Picking one of the crystals with the cubic Laves structure by its longitudinal speed of sound

We go through 13 crystals with the cubic Laves structure one at a time, computing the longitudinal speed of sound with MACE-MPA-0 in MACE 0.3.16, until one lands within 0.200 km/s of 1.841 km/s.

Earlier calculations give the mean nearest-neighbour distance for each candidate, listed in the table below.

```
candidate  mean nearest-neighbour distance (Å)
CsZn2                                     3.39
ScAl2                                     2.84
ThPt2                                     2.93
TaFe2                                     2.55
ThNi2                                     2.75
ZrZn2                                     2.76
CsHg2                                     3.65
YAl2                                      2.95
ThRu2                                     2.87
NbZn2                                     2.67
KBi2                                      3.59
ZrCr2                                     2.68
SrAl2                                     3.09
```

Among crystals with the cubic Laves structure, a larger mean nearest-neighbour distance mostly goes with a lower longitudinal speed of sound, according to earlier results. The search uses this to pick candidates. ThPt2 goes first, with a longitudinal speed of sound of 3.622 km/s. Above target, so a larger mean nearest-neighbour distance is next: CsZn2 (3.39 Å) gives 1.925 km/s. The calculation for CsZn2 returns 1.925 km/s, which meets the target after two runs.